We looked for the pressure at which the change in volume per atom of Ge2Sb2Te5 (P-3m1) comes to −2.4 %, allowing a tolerance of 0.3 %. Each run used rev-vdW-DF2 in VASP. Calculations are available only at the following settings: 1, 2, 3 and 4 GPa.

Starting from 2 GPa, the first result is −4.4 %. This falls short of the target, but a single run cannot tell which way to go. A second run at 3 GPa gives −6.2 %. A straight line through the last two runs reaches the target at about 0.9 GPa. The nearest available setting is 1 GPa, which gives −2.4 %. This is within the tolerance of the target, so the search stops here after three runs.